**Which shear strain between [1-100] and [11-20] gives ScAlGaN3 (P3m1) the band gap we want?**

At which shear strain between [1-100] and [11-20] does the band gap of ScAlGaN3 (P3m1) reach 1.26 eV, within 0.02 eV? We answer this with PBE calculations in VASP. Keep in mind that runs exist for 0, +1.8, +3.6 and +5.4 % only.

We start at +3.6 % and get 1.21 eV. That is too low. One run does not show which way to go, so the second run is at 0 %. It gives 1.35 eV. Fitting a straight line through the last two runs gives about +2.3 % for the target. The next run is therefore at +1.8 %, the nearest available setting, and gives 1.29 eV. So +1.8 % and +3.6 % bracket the target of 1.26 eV, yet neither result is close enough. The nearer one is +1.8 %, giving 1.29 eV. If we draw a straight line between the two results, it reaches the target at roughly +2.5 %.

The table gives the complete set of runs described above, from first to last.

```
strain (%)	band gap (eV)
3.6	1.21
0	1.35
1.8	1.29
```